# A search for effective electron mass among crystals that contain germanium

Here we search 8 crystals that contain germanium for an effective electron mass of 0.26 mₑ, to within 0.01 mₑ. Each candidate is calculated in turn with PBE+D3, using SIESTA. Structure relaxation was done separately, with PBEsol, ahead of the calculations reported here. Here is the band gap for each candidate, taken from earlier calculations.

```
candidate,structure,band gap (eV)
Mg2SiGeN4,P2_1,3.52
Li2ZnGeO4,C2/m,2.64
Si2GeSn3N8,Pm,1.32
Ga4GeO8,C2/m,2.22
Ge3SnO8,Immm,0.98
In2SiGeO7,Cm,2.41
SiGe2SnO8,Immm,1.76
Ge2SiN4,P2_1/m,2.82
```

Among crystals that contain germanium, a larger band gap has mostly gone with a larger effective electron mass in earlier results. That is used here to pick candidates.

Candidate one is Mg2SiGeN4, and it gives 0.30 mₑ. Above target. Next is Li2ZnGeO4, chosen for its smaller band gap (2.64 eV), and it gives 0.40 mₑ. Here the rule of thumb fails: Li2ZnGeO4 lands further from the target. Band gap is clearly only part of the picture. The search continues. With the result above the target, I go to a smaller band gap and calculate Si2GeSn3N8 (1.32 eV). It gives 0.24 mₑ. A straight line through the last two results puts the target at a band gap of about 1.49 eV. Of the crystals left, SiGe2SnO8 comes nearest, at 1.76 eV, and gives 0.26 mₑ. This crystal fits the target, and the search ends here.